We now seek, among 10 crystals of three elements, a crystal with an effective hole mass of 0.594 mₑ, allowing 0.020 mₑ. The effective hole mass is obtained with PBE+D3 in Quantum ESPRESSO 7.5 for one candidate after another. All crystal structures were first relaxed with a different method, namely PBE, and then used in these calculations. Previous calculations provide the minimum direct gap for all candidates. They are shown in the table that follows.

| candidate | structure | minimum direct gap (eV) |
|---|---|---|
| GaInP2 | P-4m2 | 0.747 |
| GaIn5P6 | P3m1 | 0.352 |
| MgZnSe2 | R3m | 1.547 |
| Al3Sb2As | Imm2 | 0.998 |
| Al2SbAs | R3m | 0.365 |
| Al4AsP3 | Cm | 1.728 |
| Al3InN4 | Pm | 1.986 |
| Si4SnC5 | P3m1 | 2.417 |
| MgSiAs2 | Pna2_1 | 1.492 |
| Zn4CdSe5 | I-4m2 | 0.917 |

For crystals of three elements, previous results indicate that the minimum direct gap and the effective hole mass tend to rise together, those with a larger minimum direct gap mostly having a larger effective hole mass. We use this to pick candidates. Starting with MgSiAs2, we find an effective hole mass of 0.273 mₑ. Too low. Following the rule of thumb, we choose Si4SnC5, whose minimum direct gap of 2.417 eV is larger, and find 0.600 mₑ. The result meets the target of 0.594 mₑ within the tolerance, and this crystal is the one sought.